## How the share of Cs replaced by Rb can bring CsO (Immm) to a wanted volume per atom

To find out at which share of Cs replaced by Rb the volume per atom of CsO (Immm) equals 25.044 Å³ to within 0.100 Å³, a series of PBEsol calculations was run in the unnamed code. Only the settings 0, 16.7, 50, 83.3 and 100 % were available for the runs.

At 50 %, the first calculation gives 23.535 Å³.
This is too low, and one run alone does not show which way to go, so a second run was made at 0 %, which gives 25.267 Å³.
The target lies between the results at 0 % and 50 %, so the next run was made at 16.7 %, between the two, and it gives 24.699 Å³.
Neither 0 % nor 16.7 % meets the tolerance, although the target of 25.044 Å³ lies between their results and the two settings are neighbours. The closest result is 25.267 Å³, from 0 %. Drawing a straight line between both results gives about 7 % for the target.